The task is to find, among 9 crystals that contain cobalt, one whose maximum atomic spin moment equals 0.52 μB within 0.07 μB. Calculations with LDA in GPAW are done one candidate at a time. The structures used here come from an earlier relaxation with PBE.

Earlier calculations give the density of states near the Fermi level for every candidate. The following table lists them.

\begin{tabular}{lr}
\hline
candidate & DOS within 0.2 eV of the Fermi level (states/eV per atom) \\
\hline
LuCo3P2 (P6/mmm) & 0.7 \\
MnCo7 (P4/mmm) & 1.5 \\
Co5Ru (P2/m) & 1.6 \\
Co3Ir (Cmmm) & 1.5 \\
TiTaCo6 (P4/mmm) & 1.3 \\
MgCo4Ge (P-6m2) & 1.7 \\
Co4N (Pm-3m) & 1.4 \\
HfCoNiSi2 (I-4m2) & 0.8 \\
CaCo2As2 (I4/mmm) & 0.6 \\
\hline
\end{tabular}

Earlier results suggest a rule that holds for crystals that contain cobalt. Where the density of states near the Fermi level is higher, the maximum atomic spin moment is mostly larger as well. We follow this rule in choosing candidates.

The first candidate is TiTaCo6. Its maximum atomic spin moment comes out as 0.00 μB. The result lies below the target. We therefore turn to a crystal with a higher density of states near the Fermi level: MnCo7, at 1.5 states/eV per atom. Its value is 2.75 μB. A straight line through the last two results puts the target at a density of states near the Fermi level of about 1.3 states/eV per atom. Of the remaining candidates, Co4N comes nearest, at 1.4 states/eV per atom. It gives 1.87 μB. This search closes without a result after three runs. Its guiding rule and the values found so far point to a density of states near the Fermi level above 1.3 states/eV per atom and below 1.4 states/eV per atom. No candidate left untried lies in that window. The best approach was 0.00 μB, for TiTaCo6.